Target: a volume per atom of 29.18 Å³ for Ge3Sn2 (R-3m), within 0.07 Å³, set by biaxial strain in the (0001) plane. Runs use PBE in VASP. The choice of setting is restricted to -1.6, -0.8, 0, +0.8 and +1.6 %.

The first run, at -0.8 %, gives 28.43 Å³. The value so far is too low. Since stretching a crystal usually gives it more volume, the next setting is 0 %, which gives 28.78 Å³. A straight line through the last two runs reaches the target at about +0.91 %. The nearest available setting, +0.8 %, gives 29.15 Å³. At +0.8 %, 29.15 Å³ meets the target of 29.18 Å³, after three runs.